Finding the strain along [0001] under uniaxial stress that gives HfReMo2S8 (P3m1) a chosen volume per atom

For HfReMo2S8 (P3m1), we look for the strain along [0001] under uniaxial stress that gives a volume per atom of 17.49 Å³, to within 0.04 Å³. Each run is a PBE+D3(BJ) calculation in GPAW. Only the settings -4.5, -3, -1.5 and 0 % are open to calculation, and no values in between can be tried.

At 0 %, the starting point, the result is 18.19 Å³.
So far the value is too high. Physics gives a clear hint here: stretching a crystal usually gives it more volume. Following that hint, we move to −3 % and obtain 17.70 Å³.
A linear estimate from the last two runs puts the target near −4.3 %. The nearest setting we can use is −4.5 %, and it gives 17.48 Å³.
That is close enough to the target of 17.49 Å³, so we stop.